### Screening crystals of space group Imm2 for a target formation energy

Aim: among 14 crystals of space group Imm2, find one with a formation energy of -0.38 eV/atom, within 0.06 eV/atom. Candidates are calculated one by one with SCAN in VASP 6.6.1.

Listed below, the mean atomic mass of every candidate, known beforehand.

```
candidate   mean atomic mass (u)
TaMoN2                      76.2
TiTaN2                      64.2
GaIn2SbAs2                  95.2
In4BAsP4                    66.9
GeSn2Pb3                   155.3
TiVP2                       40.2
Si3GeSn2                    65.7
Ge9Sn                       77.2
Ge5SnPb4                   131.1
YSc3InN5                    40.9
GaIn4AsP4                   72.8
AlIn4AsP4                   68.5
SiGe9                       68.2
NbVP2                       51.4
```

The choice of candidate relies on earlier results for crystals of space group Imm2, in which a higher mean atomic mass mostly came with a higher formation energy.

First run on Ge5SnPb4: 0.18 eV/atom. A lower mean atomic mass should lower the result. Candidate Ge9Sn (77.2 u) gives 0.02 eV/atom. Since the value is above the target, TiTaN2 follows, with its lower mean atomic mass of 64.2 u. It gives -1.45 eV/atom. A linear estimate through the last two points gives a mean atomic mass of about 73.7 u. Candidate GaIn4AsP4 (72.8 u) is nearest and gives -0.33 eV/atom. This crystal meets the target within tolerance, found after four runs. End of search.